Among 12 crystals of space group R-3m that contain fluorine, we look for one whose minimum direct gap comes to 5.5 eV, with a tolerance of 0.2 eV. We compute the minimum direct gap candidate by candidate, using HSE06@PBE in GPAW 26.7.0. The calculations use crystal structures that we relax beforehand with PBEsol.

For every candidate, the mean atomic mass is already known. The table shows these values.

```
candidate   mean atomic mass (u)
NaLiSb2F12                 31.34
LuSF                       75.34
BaHgF4                     68.99
LuTeF                     107.19
SrPbF4                     61.80
BiOF                       81.33
BaCdCl2F2                  59.77
Na2ClF                     25.11
BaSrF4                     50.16
AlGaAu6F12                 75.33
LuSeF                      90.98
LiAgSb2F12                 36.64
```

Earlier results show a trend for crystals of space group R-3m that contain fluorine. When their mean atomic mass is higher, their minimum direct gap is mostly smaller, so I let this guide the choice. We begin the search with LiAgSb2F12. Its minimum direct gap comes out as 3.8 eV. Since the last value is too low, the next candidate is Na2ClF, with a lower mean atomic mass of 25.11 u. We obtain 5.6 eV. That is close enough to 5.5 eV, and the search ends with this crystal.